**Step by step: reaching a chosen in-plane stress in LiHO (P4/nmm) by changing the biaxial strain in the (001) plane**

Here we search for the biaxial strain in the (001) plane that gives LiHO (P4/nmm) an in-plane stress of 1.5 GPa, with a tolerance of 0.2 GPa, by running PET-OMat-S+D3(BJ) calculations in UPET. Runs are available at -2, -1, +1 and +2 % and at no other settings.

To begin, we try -2 %. The result is -1.9 GPa. The result is too low, and more stretching needs more tensile stress. Following that, we choose +1 % for the next run and obtain 0.9 GPa. A straight line through the last two runs reaches the target at about +1.6 %. The nearest available setting is +2 %, which gives 1.4 GPa. We are now close enough to the target of 1.5 GPa, and the search is complete after three runs.